Selecting from crystals of space group R3 by minimum direct gap

We search 11 crystals of space group R3 for a minimum direct gap of 4.50 eV, within 0.20 eV, with one PW91 calculation in ABINIT 10.8.3 per candidate. Before the calculations, each structure was relaxed with PBEsol.

The table gives the known mean atomic mass of each candidate.

```
candidate	mean atomic mass (u)
Al3GaO6	24.67
Al3InO6	29.18
Sr2CaGa3Ge3H3	53.78
Sr2CaGa3Si3H3	42.65
Li7BiO6	25.25
Li7NbO6	16.96
Sr2CaGa3Sn3H3	65.30
Y3GaO6	43.24
KLiTa2O6	50.39
LuAl3O6	35.19
V2AgHO6	30.68
```

For crystals of space group R3, earlier results indicate that the minimum direct gap is mostly smaller where the mean atomic mass is higher. This guides the choice.

We start with LuAl3O6, whose minimum direct gap comes out as 5.30 eV.

Since the result is too high, we turn to a higher mean atomic mass and take Y3GaO6 (43.24 u). It gives 4.45 eV.

This crystal matches the target of 4.50 eV within tolerance and is the one sought, found after two runs.